Candidates from crystals of space group Pm-3m with a required density

Which of 12 crystals of space group Pm-3m has a density of 7.541 g/cm³, within 0.300 g/cm³? To find out, we calculate the density of one candidate after another with PBEsol in the unnamed code. The following table lists the candidates together with their known mean atomic mass.

```
candidate	mean atomic mass (u)
Mo3N4	49.13
Cd	112.41
Rh	102.91
Sr3AsN	70.36
Au	196.97
Sr3SnO	79.51
Pd	106.42
Ca	40.08
Na3TeH	39.52
Yb	173.05
Y	88.91
Se	78.97
```

In earlier results for crystals of space group Pm-3m, crystals with a higher mean atomic mass were mostly found to have a higher density. This is taken into account when selecting the next candidate. The search begins with Na3TeH. Its calculated density is 3.156 g/cm³. To bring the value up, we go to a higher mean atomic mass. The candidate Y, at 88.91 u, gives 4.546 g/cm³. From a linear estimate through the last two results, the target lies near a mean atomic mass of 195.33 u. The closest remaining candidate is Au, at 196.97 u, which gives 16.723 g/cm³. Following a straight line through the last two results, the target should lie near a mean atomic mass of 115.49 u. The closest remaining candidate, Cd at 112.41 u, gives 7.597 g/cm³. The search is complete after four runs, with this crystal as the result.